At which biaxial strain in the (0001) plane does the mean nearest-neighbour distance of Zr4VC5 (R-3m) reach 2.271 Å, within 0.002 Å? We answer this with calculations using PET-MAD-S 1.6 in UPET. The available settings are -1.5, -0.75, 0, +0.75 and +1.5 %. Values between them cannot be run.

Starting at +1.5 %, the calculation gives 2.311 Å. The next run uses 0 % and gives 2.291 Å. This choice follows from two facts: the value so far is too high, and stretching a crystal usually moves its atoms apart. A straight line through the last two runs reaches the target at about −1.50 %. The nearest available setting is −1.5 %, and it gives 2.272 Å. No further runs are needed, because this value is within the tolerance. In total, the search took three runs.

Here are all the runs from the steps above, in the order in which they were made.

```
strain (%)  mean nearest-neighbour distance (Å)
1.5                                       2.311
0                                         2.291
−1.5                                      2.272
```